# Locating the strain along [100] under uniaxial stress that yields a desired uniaxial stress for ZrS2 (Pca2_1)

The aim is a uniaxial stress of -0.92 GPa (tolerance 0.20 GPa) for ZrS2 (Pca2_1), to be reached by varying the strain along [100] under uniaxial stress. Calculations use PET-OMAD-S in UPET 0.3.1. No setting other than -1.5, -0.75, +0.75 and +1.5 % can be sampled.

Starting from +1.5 %, the calculation gives 1.96 GPa.

The value obtained so far is too high. It is known that more stretching needs more tensile stress, so the search moves to +0.75 % and obtains 0.98 GPa.

From a straight line through the last two runs, the target lies near -0.70 %. Running at the nearest setting, -0.75 %, yields -1.02 GPa.

The search is complete after three runs, since this value matches the target within the tolerance.

The table below summarizes every run in chronological order.

\begin{tabular}{lr}
\hline
strain (\%) & uniaxial stress (GPa) \\
\hline
1.5 & 1.96 \\
0.75 & 0.98 \\
-0.75 & -1.02 \\
\hline
\end{tabular}